## Setting the minimum direct gap of InSb (zinc blende) by varying the thickness of a film with (110) faces

Sought: the thickness of a film with (110) faces that brings the minimum direct gap of InSb (zinc blende) to 0.721 eV, within 0.030 eV. Each run uses PBE in CP2K. The available settings are 4.7, 7, 9.3 and 11.7 Å. No other setting can be run.

At 11.7 Å, the first calculation gives 0.516 eV. The search began at the limit of the available settings, and the result there was too low. With only one direction left open, the next run took 9.3 Å and returned 0.720 eV. Since the result is within the tolerance, the search ends.